**The maximum zone-centre phonon frequency without LO shift of crystals that contain zinc compared with a target value**

Sought: a crystal among 8 crystals that contain zinc whose maximum zone-centre phonon frequency without LO shift is 309.6 cm⁻¹, within 10.0 cm⁻¹. The maximum zone-centre phonon frequency without LO shift is obtained with revPBE+D3 in SIESTA 5.4.2, for one candidate at a time. For each candidate, the volume per atom had already been calculated. These values are collected in the table below.

| candidate | structure | volume per atom (Å³) |
|---|---|---|
| ZnSe | wurtzite | 23.143 |
| Zn3TeSeS | P3m1 | 23.182 |
| MgZn2Te2Se | P3m1 | 28.471 |
| ZnO | wurtzite | 12.376 |
| Zn2CdTe3 | C222_1 | 30.983 |
| ZnS | wurtzite | 19.656 |
| Zn2SeS | P-4m2 | 20.842 |
| MgZnO2 | Pmn2_1 | 12.411 |

The choice was guided by earlier results for crystals that contain zinc, in which the maximum zone-centre phonon frequency without LO shift is mostly lower where the volume per atom is larger.

ZnSe is calculated first. A maximum zone-centre phonon frequency without LO shift of 226.0 cm⁻¹ is obtained. The last value lies below the target. Moving to a smaller volume per atom, ZnS (19.656 Å³) is calculated, and 349.2 cm⁻¹ is obtained. A straight line through the last two results puts the target at a volume per atom of about 20.777 Å³. Of the remaining candidates, Zn2SeS comes closest with 20.842 Å³, and it gives 313.8 cm⁻¹. The target of 309.6 cm⁻¹ is matched within the tolerance by this crystal, and the search was closed after three runs.